## Tuning the minimum direct gap of YIn2Cu3O6 (C2/m) through the strain along [001] under uniaxial stress

To find the strain along [001] under uniaxial stress at which YIn2Cu3O6 (C2/m) attains a minimum direct gap of 1.11 eV, within 0.01 eV, we performed a series of PBEsol calculations with Quantum ESPRESSO 7.5. Since runs are possible only at -1.2, 0, +1.2 and +2.4 %, the answer is restricted to these values.

The search started from 0 %, which gives a value of 1.08 eV. Being too low, this result called for a second run to establish the direction of change. At +1.2 %, we obtain 1.04 eV.

A straight line through the last two results reaches the target at about −0.9 %. The nearest available setting is −1.2 %, which gives 1.11 eV. The result is thus within the tolerance, and the search concluded after three runs in total.